Memo: volume per atom requirement and candidate selection among crystals of space group Imm2 that contain antimony

This memo reports a search among 10 crystals of space group Imm2 that contain antimony for one with a volume per atom of 28.78 Å³, to within 0.20 Å³. Candidates are calculated one after another with r2SCAN using GPAW. Listed below is the mean atomic mass of each candidate, known in advance.

| candidate | mean atomic mass (u) |
|---|---|
| AlGa2Sb2As | 80.81 |
| In3SbP2 | 88.03 |
| Ga2InSbAs2 | 87.64 |
| Al2InSbAs2 | 73.40 |
| AlGa4Sb5 | 91.47 |
| Al2GaSb3 | 81.49 |
| In5Sb3P2 | 100.13 |
| AlIn2SbAs2 | 88.04 |
| Ga3In2Sb5 | 104.76 |
| GaIn2Sb3 | 110.77 |

Among crystals of space group Imm2 that contain antimony, a higher mean atomic mass has mostly gone with a larger volume per atom in earlier results, and the search uses this as a guide.

Al2InSbAs2 was calculated first and gives 26.65 Å³. That is too low, so a crystal with a higher mean atomic mass is next: Ga2InSbAs2, with a mean atomic mass of 87.64 u. It gives 26.49 Å³. The result for Ga2InSbAs2 moved away from the target, against the rule of thumb, so mean atomic mass is not all that counts. The search continues. Since the result falls short, In5Sb3P2 is chosen for its higher mean atomic mass of 100.13 u. Result: 30.87 Å³. The next choice follows a straight line through the last two results, which reaches the target at a mean atomic mass near 94.17 u. Nearest remaining is AlGa4Sb5 (91.47 u), with 28.84 Å³. Target of 28.78 Å³ met. This crystal is the one the search was after.